Among 10 crystals that contain bromine, which one has a volume per atom close to 31.5 Å³? We accept anything within 0.8 Å³. Each run is a PBE+D3(BJ) calculation in Quantum ESPRESSO. We do know the mean atomic mass of every candidate. The table lists it:

| candidate | mean atomic mass (u) |
|---|---|
| RbPbBr3 (cubic perovskite) | 106.48 |
| GaSBr (Pmmn) | 60.56 |
| BiSbBr2O2 (Imma) | 87.09 |
| RbCdBr3 (cubic perovskite) | 87.52 |
| Be4I5Br3 (P1) | 75.86 |
| AuBr (P4_2/ncm) | 138.44 |
| LaIBr (P6_3mc) | 115.24 |
| Ca2H2BrCl (P4mm) | 32.92 |
| MgPbI2Br2 (Pmm2) | 107.52 |
| In2PBr (Pmn2_1) | 85.13 |

For crystals that contain bromine, a higher mean atomic mass mostly goes with a larger volume per atom. That is what earlier results show. So it guides which candidate we pick.

The search begins with MgPbI2Br2. Its volume per atom is 39.3 Å³. Above target. We go to Be4I5Br3, with its lower mean atomic mass of 75.86 u, and get 31.0 Å³. That is close enough to the target. This crystal is the one, and it took two runs to find.